The goal is an effective hole mass of 2.7 mₑ, within 0.1 mₑ, among 14 crystals that contain aluminium. Each candidate is calculated in turn, using PBE+D3(BJ) in VASP. Below, each candidate is listed with its band gap from earlier calculations.

```
candidate,structure,band gap (eV)
AlIn3O6,R3,1.678
Al4Ga2Sb3As3,Pm,0.439
Al2SbAs,R3m,0.481
AlPTe2S2,C2,0.475
Al2SbAs,P3m1,0.343
Al8Se7S,P3m1,1.188
AlGa4In3Se8,P3m1,0.621
Al2B4AsN5,Amm2,0.832
AlB3P2N2,P2_1/m,0.932
Al2Se2BrCl,Pmm2,1.220
Al8Te2Se5S,Pm,0.993
Al2SbAs,Pmc2_1,0.910
Al4Ga2Sb3As2P,Pm,0.352
AlCuI3Br,Cm,0.617
```

The choice is guided by earlier results for crystals that contain aluminium: where the band gap is larger, the effective hole mass is mostly larger as well.

First up is Al2Se2BrCl: 0.5 mₑ. Since the result falls short, the next pick has a larger band gap: AlIn3O6 at 1.678 eV, yielding 2.7 mₑ. This crystal is the one sought, so the search ends after two runs.